Finding the share of Sb replaced by Bi at which K4AgAuSb2 (C2/m) reaches a target mean nearest-neighbour distance

The question addressed here is which share of Sb replaced by Bi brings the mean nearest-neighbour distance of K4AgAuSb2 (C2/m) to 3.170 Å, to within 0.004 Å, and it is answered by a series of PBE calculations with VASP. Only the settings 0, 25, 50, 75 and 100 % are admissible in the runs, which means that the search proceeds over these values alone.

We begin at 100 %, where the calculation yields 3.222 Å. The extreme setting used in the first run produced a value that was too high, which leaves only one side of the range open. The run with 50 % follows and gives 3.172 Å. The target of 3.170 Å is thus met within the tolerance, which concludes the search.